### Finding the strain along [001] under uniaxial stress that gives Rb2CaMgF6 (Fm-3m) its wanted volume per atom

At which strain along [001] under uniaxial stress does the volume per atom of Rb2CaMgF6 (Fm-3m) reach 15.92 Å³, within 0.01 Å³? Calculations with PBE in GPAW answer this. The available runs use -1, -0.5, 0, +0.5 and +1 %, and nothing lies in between.

We start at +0.5 % and obtain 16.05 Å³. At this point the value is too high. The next run uses -0.5 %, because stretching a crystal usually gives it more volume, and it gives 15.96 Å³. Drawing a straight line through the last two results, we expect the target at about -0.94 %. The closest setting we can use is -1 %, which yields 15.92 Å³. With this value inside the tolerance, no further run is needed.

The following table collects all the runs from this section in the order of calculation.

| strain (%) | volume per atom (Å³) |
|---|---|
| 0.5 | 16.05 |
| -0.5 | 15.96 |
| -1 | 15.92 |